# Searching over strain along [0001] under uniaxial stress for a target maximum zone-centre phonon frequency without LO shift in Si2GeC (P3m1)

For Si2GeC (P3m1), we look for the strain along [0001] under uniaxial stress that gives a maximum zone-centre phonon frequency without LO shift of 750.08 cm⁻¹ (within 2.00 cm⁻¹). Calculations with PBEsol in GPAW will tell us. We can only run the calculation at a fixed set of settings. These are -3.6, -2.4, -1.2 and 0 %.

We begin with a run at 0 %. It returns 705.44 cm⁻¹. We started at the extreme setting. The value was too low. So we can only move in one direction, and −1.2 % comes next. It gives 720.45 cm⁻¹. From a straight line through the last two results, we expect the target near −3.6 %. The nearest setting on offer is −3.6 %. There we get 750.86 cm⁻¹. That meets the tolerance. No further runs are needed.